Goal: a gap between filled and empty levels of 2.6 eV, within 0.1 eV, among 8 fluorine-doped crystals that contain nitrogen. Candidates are run singly with r2SCAN in the unnamed plane-wave code.

For each candidate, the distance to the site's neighbours is available from earlier calculations. The values are as follows.

```
candidate  crystal structure                     defect  mean distance to neighbours (Å)
GeN2                    Pa-3  F-doped, cell of 24 atoms                             2.02
Hf3N4                  I-43d  F-doped, cell of 28 atoms                             2.56
BN                  wurtzite  F-doped, cell of 72 atoms                             1.84
TaNO                  P2_1/c  F-doped, cell of 24 atoms                             2.18
InN                 wurtzite  F-doped, cell of 36 atoms                             2.37
GaN              zinc blende  F-doped, cell of 32 atoms                             2.24
ZnGeN2                Pna2_1  F-doped, cell of 32 atoms                             2.22
MgSiN2                Pna2_1  F-doped, cell of 32 atoms                             1.87
```

For fluorine-doped crystals that contain nitrogen, earlier results link a larger distance to the site's neighbours to a smaller gap between filled and empty levels in most cases. This trend guides which candidate comes next.

1. The search starts with F-doped MgSiN2: gap between filled and empty levels is 3.3 eV.
2. The result is above target. Next is F-doped TaNO, with a larger distance to the site's neighbours of 2.18 Å, giving 0.0 eV.
3. A straight-line estimate gives a distance to the site's neighbours of about 1.94 Å. Of the remaining candidates, F-doped GeN2 at 2.02 Å is nearest. Result: 2.6 eV.

The target is met within the tolerance, and this crystal ends the search.